This search looked for a crystal among 16 crystals that contain arsenic whose effective hole mass came to 0.635 mₑ within 0.040 mₑ, calculating each candidate in turn with r2SCAN in VASP.

Before the search, the band gap of each candidate was known from earlier calculations. The values were these.

| candidate | band gap (eV) |
|---|---|
| Al8SbAs4PN2 (Fmm2) | 0.82 |
| AlB2As2P (P3m1) | 1.02 |
| Al6As5P (Cm) | 1.78 |
| Al4Bi2SbAs (P-42m) | 0.76 |
| Ga4In2SbAs3P2 (P1) | 0.66 |
| AlIn5As6 (Pmm2) | 0.40 |
| AlGa3InSb4As (Cm) | 0.53 |
| AlIn4As5 (I-4m2) | 0.48 |
| B4AsP3 (I-42m) | 1.39 |
| Rb2KAsCl6 (Fm-3m) | 3.73 |
| TaPbAsO6 (P312) | 1.97 |
| ScAg2AsS4 (P2/m) | 0.40 |
| BAs (zinc blende) | 1.38 |
| B3As2P (Imm2) | 1.32 |
| Sc4Cu2AsPSe4 (C222) | 0.71 |
| Al3GaIn2Sb2As4 (C2) | 0.72 |

Among crystals that contain arsenic, a larger band gap had mostly gone with a larger effective hole mass in earlier results, and the candidates were chosen accordingly.

The first candidate, B4AsP3, gave an effective hole mass of 0.260 mₑ. A result that low called for a larger band gap. The next candidate, Al6As5P, with a band gap of 1.78 eV, gave 0.283 mₑ. This was too low, so a crystal with a larger band gap came next: TaPbAsO6, with 1.97 eV. It gave 0.623 mₑ. TaPbAsO6 gave 0.623 mₑ, which met the target of 0.635 mₑ, and the search ended after three runs.